### A target elastic constant C33 among crystals of space group P-42m

Among 16 crystals of space group P-42m, one with an elastic constant C33 of 460 GPa is sought, within 20 GPa. The candidates are calculated one by one with PBEsol in VASP 6.6.1. Each candidate has a known mean nearest-neighbour distance from previous calculations. The table shows these values.

```
candidate  mean nearest-neighbour distance (Å)
ZnIn2S4                                 2.3763
Zr3HfO8                                 2.0659
ScGaB2N4                                1.7293
ScAl2GaN4                               1.9377
Al2GaInN4                               1.9446
ScAl2InN4                               1.9677
YScAl2N4                                1.9972
Cd4TeSe2S                               2.6062
ZnAl2Te4                                2.6408
Y2ScAlN4                                2.0511
Al4AsPN2                                2.0704
Si5GeSn2                                2.4400
Cu2HgI4                                 2.6152
Al4SbAs2P                               2.4524
ScAlB2N4                                1.7320
CaAl2Te4                                2.6933
```

The choice of candidate relies on earlier results for crystals of space group P-42m. In those results, the elastic constant C33 is mostly lower where the mean nearest-neighbour distance is larger.

First, Y2ScAlN4 is calculated. It gives 142 GPa. The value is too low. The next crystal, ScGaB2N4, has a smaller mean nearest-neighbour distance of 1.7293 Å. The result is 471 GPa. This crystal reaches 460 GPa within the tolerance. The search stops here.